From a set of 11 crystals that contain selenium, a crystal with a volume per atom of 32.34 Å³, within 0.50 Å³, is to be found. For this, PBE calculations in VASP 6.6.1 are carried out on one candidate after another. For all candidates, the mean atomic mass is available beforehand, as listed below.

| candidate | structure | mean atomic mass (u) |
|---|---|---|
| Mn4AlCuSe8 | F-43m | 67 |
| Mg6ZnSe7 | R-3m | 55 |
| Mn2SeS | R-3m | 55 |
| Ni3Se2S | P3m1 | 61 |
| Cd4TeSe3 | Pmm2 | 102 |
| CuSe2 | Pa-3 | 74 |
| Sr2Zr2Se5S | Amm2 | 78 |
| NdLu2CrSe6 | P2_1/m | 102 |
| Mg2Cd2HgSe5 | P3m1 | 87 |
| InSb3Te4Se2 | Cm | 115 |
| In2Ag2TeSe3 | Fmm2 | 101 |

For crystals that contain selenium, the volume per atom is mostly larger where the mean atomic mass is higher, according to earlier results. This relation informs the selection. Beginning with Sr2Zr2Se5S, the calculation yields a volume per atom of 27.87 Å³. As the value is too low, a candidate with a higher mean atomic mass is selected, namely In2Ag2TeSe3, with 101 u. Its result is 30.35 Å³. This is below the target, so a crystal with a higher mean atomic mass is taken next. The choice is Cd4TeSe3, whose mean atomic mass is 102 u, and it gives 31.33 Å³. Since the value falls short of the target, the next candidate should have a higher mean atomic mass. The calculation for InSb3Te4Se2, whose mean atomic mass is 115 u, gives 32.60 Å³. The crystal thus meets the target of 32.34 Å³, and the search concludes.